Tuning the volume per atom of Ta2NbSi6 (C222) by biaxial strain in the (001) plane

At which biaxial strain in the (001) plane does the volume per atom of Ta2NbSi6 (C222) come to 14.33 Å³, within 0.02 Å³? We answer this with calculations using PBE in VASP. Only the settings -1.5, -1, -0.5 and 0 % were available for the calculations.

We start at −1 %, which gives 14.44 Å³. The value so far is too high. Since stretching a crystal usually gives it more volume, the next setting should lie on the side that corrects this, so we try −1.5 %, which gives 14.32 Å³. That is close enough to the target of 14.33 Å³, and the search stops after two runs.